Searching crystals of space group R3 for a target band gap

The question here is which of the 15 crystals of space group R3 comes to a band gap of 2.5 eV, to within 0.1 eV. Calculations are done one candidate at a time, with LDA (VWN) in FLEUR. Structures were taken as relaxed with PBE prior to the calculations reported here.

The table below gives the known mean atomic mass for every candidate.

```
candidate     mean atomic mass (u)
ScAlGaBiO6                      45
YAl2InO6                        35
TiAg2WO6                        54
AlGa2InO6                       38
Co3PtSi4                        61
Al4Ni3Pt                        60
Li2TaNbO6                       38
Si5GeSnC5                       33
Li2MoSnO6                       32
Cu6Hg3As4S12                    67
Ni4SiGe3                        60
Mg2HfSiO6                       35
Zn2GeSnO6                       42
Ga4Ni3Pt                        81
NaTiAgWO6                       46
```

For crystals of space group R3, earlier results link a higher mean atomic mass to a smaller band gap in most cases, so candidates were chosen with this in mind.

The first candidate is Cu6Hg3As4S12, with a band gap of 0.2 eV. The value is below the target, so ScAlGaBiO6 is chosen for its lower mean atomic mass of 45 u. Its result is 3.0 eV. Draw a straight line through the last two results. It reaches the target near a mean atomic mass of 49 u. The closest remaining candidate is NaTiAgWO6 (46 u), and it gives 1.7 eV. The search was closed at this point. Its rule, together with the values found so far, narrows the mean atomic mass of the crystal sought to between 45 u and 46 u. None of the candidates still untried lies within that range, and the closest result remains ScAlGaBiO6's, at 3.0 eV.